To settle which pressure yields a change in volume per atom of -4.276 % for CdO (rock salt), within 0.200 %, a series of PBE calculations was run in CP2K. Because runs can only be performed at 2, 4, 6 and 8 GPa, the question comes down to choosing among these settings.

To begin with, a run at 2 GPa gives -1.546 %. The search began at the edge of the range, where the result turned out too high. That narrowed the options to settings on one side only, and the following run, with 4 GPa, gives -2.962 %. Fitting a straight line to the last two points puts the target near 5.9 GPa. At 6 GPa, the nearest setting available, the result is -4.285 %. This result is close enough to the target of -4.276 %, and the search stops.

Gathered in one place, the runs look like this, listed from first to last.

```
pressure (GPa),change in volume (%)
2,-1.546
4,-2.962
6,-4.285
```